Screening films that contain copper by ionisation energy

Which of 11 films that contain copper has an ionisation energy of 5.45 eV, within 0.03 eV? We calculate the ionisation energy for one candidate at a time, with PBE+D3(BJ) in CP2K. The crystal structures come from an earlier relaxation with PBEsol. Earlier work gives us the band gap for all candidates. The table collects them.

| candidate | crystal structure | film | band gap (eV) |
|---|---|---|---|
| GaCuO2(11-20) | P6_3/mmc | 5.9 Å | 0.676 |
| CuCl(11-20) | wurtzite | 7.5 Å | 1.365 |
| InCuSe2(11-20) | P3m1 | 6.1 Å | 0.575 |
| In2CuAuO4(010) | C2/m | 5.0 Å | 0.161 |
| AlCuSe2(110) | I-42d | 5.9 Å | 0.661 |
| GaCu2BS4(100) | I-4 | 12.7 Å | 1.194 |
| CuAsS(010) | Pnma | 5.6 Å | 0.897 |
| CuAgBr2(11-20) | R3m | 6.1 Å | 1.434 |
| GaCuSe2(110) | I-42d | 5.9 Å | 0.663 |
| Mg5Zn3Cu2O10(11-20) | – | 8 Å, Cu at the surface | 1.308 |
| CuSbS2(100) | Pnma | 12.0 Å | 0.280 |

Earlier results for films that contain copper show that those with a larger band gap mostly have a higher ionisation energy. We use this to guide the choice. The search begins with GaCuO2(11-20), at an ionisation energy of 4.79 eV. Too low. CuCl(11-20) has a larger band gap, 1.365 eV. Its result is 5.28 eV. We need a higher value, so we move to a larger band gap. CuAgBr2(11-20) has 1.434 eV and gives 5.46 eV. This is within the tolerance of the target, and the search stops after three runs.